# Screening crystals that contain tantalum for a specified density of states near the Fermi level

The target is a density of states near the Fermi level of 0.642 states/eV per atom, within 0.010 states/eV per atom, among 11 crystals that contain tantalum. Calculations with SCAN in GPAW 26.7.0 were done for one candidate at a time. All structures had first been relaxed with PBE+D3(BJ), and these relaxed structures were then used for the calculations.

The mean atomic mass of each candidate is already known and is listed in the table below.

```
candidate,mean atomic mass (u)
TaBiTe4 (P-6m2),150.05
TaMoTeSe3 (P3m1),106.90
TaWS4 (P-6m2),82.17
TaSeS (P6_3mc),97.33
TaS2 (CdI2 type),81.69
TaS2 (P6_3/mmc),81.69
TaMoS4 (P-6m2),67.52
Ta2Se3S (Pm),105.15
TaMoS4 (Pm),67.52
TaMoSe2S2 (P3m1),83.16
TaS2 (R3m),81.69
```

Among crystals that contain tantalum, previous results show that the density of states near the Fermi level is mostly higher where the mean atomic mass is higher, so the choice was guided by the mean atomic mass. For the first candidate, TaS2 (CdI2 type), the density of states near the Fermi level is 0.456 states/eV per atom. The value is below the target, so the next candidate has a higher mean atomic mass. This is Ta2Se3S (105.15 u), which gives 0.635 states/eV per atom. This is within the tolerance, so this crystal is the one that was being looked for.